# Finding the share of As replaced by N at which BAs (zinc blende) reaches a target band gap

Target: a band gap of 3.8 eV ± 0.4 eV for BAs (zinc blende). Runs with GFN1-xTB in tblite vary the share of As replaced by N until the target is met. Runs are possible only at 0, 25, 50, 75 and 100 %.

We start at 25 % and get 1.4 eV.

The value lies below the target, and a single point gives no direction. We therefore try 75 % and get 3.8 eV. With this result inside the tolerance, the search ends. It takes two runs in all.